# Target surface energy among films with (11-20) faces

This page records a search among 12 films with (11-20) faces for a surface energy of 0.591 J/m², within 0.040 J/m². Each candidate is calculated in turn with PBE in VASP. Values of mean nearest-neighbour distance, known for each candidate from previous calculations, are summarised in the following table.

| candidate | crystal structure | film | mean nearest-neighbour distance (Å) |
|---|---|---|---|
| AgInTe2(11-20) | R3m | 9.3 Å | 2.7684 |
| GaInP2(11-20) | P3m1 | 6.1 Å | 2.4075 |
| Al2Ga2PN3(11-20) | P3m1 | 8.3 Å | 1.9427 |
| In2SbAs(11-20) | P3m1 | 9.1 Å | 2.7064 |
| Li2IrReO6(11-20) | R-3 | 5.1 Å | 1.8688 |
| MgSiN2(11-20) | R3m | 4.6 Å | 1.7676 |
| AlGaInP3(11-20) | P3m1 | 8.0 Å | 2.3870 |
| RhAgO2(11-20) | R-3m | 7.8 Å | 2.0465 |
| AgAu(11-20) | WC type | 5.8 Å | 2.7754 |
| ZnHg2SeS2(11-20) | P3m1 | 4.2 Å | 2.4203 |
| NiTe2(11-20) | CdI2 type | 7.7 Å | 2.5027 |
| NaBiF4(11-20) | R-3m | 6.2 Å | 2.2888 |

For films with (11-20) faces, earlier results indicate that the surface energy is mostly lower when the mean nearest-neighbour distance is larger. This trend was applied when selecting candidates. First, AlGaInP3(11-20) is tried, giving 0.661 J/m². Too high a value is found, so the search moves to a larger mean nearest-neighbour distance. For ZnHg2SeS2(11-20), with 2.4203 Å, 0.097 J/m² is obtained. The value lies below the target, and a candidate with a smaller mean nearest-neighbour distance is taken: GaInP2(11-20) (2.4075 Å), which gives 0.566 J/m². This crystal is therefore the one that was sought, and the search ends after three runs.